**Tuning the density of states near the Fermi level of Nb2AsP (Imm2) by thickness of a film with (100) faces**

At which thickness of a film with (100) faces does the density of states near the Fermi level of Nb2AsP (Imm2) come to 0.798 states/eV per atom, within 0.010 states/eV per atom? We answer this with LDA calculations in GPAW. Runs are available at 5, 6.7, 8.4 and 10 Å and at no other setting.

At 6.7 Å, the first calculation yields 0.696 states/eV per atom. This is too low, and one run does not show which way to go, so we try 5 Å next. It gives 0.802 states/eV per atom. With this the search reaches 0.798 states/eV per atom within the tolerance and stops.